At which strain along [110] under uniaxial stress does the band gap of PbS (rock salt) reach 0.289 eV, within 0.020 eV? Calculations with PW91 in GPAW are used to find it. The choice of setting is restricted to 0, +1.5, +3 and +4.5 %.

Run 1, at 0 %: 0.425 eV.

The value from the first run, taken at a range limit, exceeds the target. The search continues on the one open side with +3 %, which gives 0.253 eV.

The target lies between the results at 0 % and +3 %, so the next run is at +1.5 %. It gives 0.340 eV.

No setting meets the tolerance. +1.5 % and +3 % are neighbours and bracket the target of 0.289 eV, but neither result is close enough. The closest is +3 %, with 0.253 eV. Linear interpolation between the two reaches 0.289 eV at about +2.4 %.